Search over share of N replaced by P for a target mean nearest-neighbour distance in BN (zinc blende)

At what share of N replaced by P does the mean nearest-neighbour distance of BN (zinc blende) come to 1.787 Å, within 0.020 Å? To answer this, we ran calculations with PET-MAD-S 1.6 in UPET 0.3.1 at a sequence of settings. Only the settings 0, 25, 50, 75 and 100 % were available for runs, and no values between them have been computed.

We began at 25 % and obtained 1.673 Å. Since the value was below the target and one run alone gave no indication of direction, we tried 75 % next and obtained 1.797 Å. The run at 75 % gave 1.797 Å, which satisfies the target of 1.787 Å. In total the search took two runs. An interpolation between the runs puts the setting for exactly 1.787 Å at roughly 71.0 %.